Our question: among 9 crystals of space group Cmmm, which one has a degree of spin polarisation near the Fermi level of 99 %, to within 4 %? Each candidate is calculated separately with AM05 in SIESTA 5.4.2. The geometry of each crystal comes from an earlier relaxation with PBEsol, a separate method. Here is the mean atomic mass of each candidate, known before the search begins.

```
candidate  mean atomic mass (u)
Fe5Ni                      56.3
HfMnGa2                    93.2
BaCo3O4                    47.3
TiVO4                      27.1
TaMnGa2                    93.8
TiMnGa2                    60.6
ZrMnGa2                    71.4
Fe3Ni2Pt                   80.0
HfVO4                      48.9
```

Earlier results for crystals of space group Cmmm show that those with a higher mean atomic mass mostly have a lower degree of spin polarisation near the Fermi level. We can use this to guide our choice. The first candidate is Fe3Ni2Pt, and its degree of spin polarisation near the Fermi level comes out as 41 %. Since the value falls short, we look for a lower mean atomic mass. HfVO4 has 48.9 u, and its result is 100 %. This is within the tolerance of the target, so this crystal is the one we were looking for.